### Finding the biaxial strain in the (001) plane that gives CuPb2H4Cl2O4 (P4mm) the density I want

The aim is to locate the biaxial strain in the (001) plane for which the density of CuPb2H4Cl2O4 (P4mm) comes to 5.46 g/cm³ within 0.01 g/cm³, using PBEsol in VASP 6.6.1. We can run the calculation at -2, -1, 0, +1 and +2 % and at no other setting.

A first calculation at 0 % comes out at 5.53 g/cm³. At this point the result is too high. We know that stretching a crystal usually lowers its density, so the search moves to +1 %, and that run gives 5.46 g/cm³. This is close enough to the target of 5.46 g/cm³, and the search ends after two runs.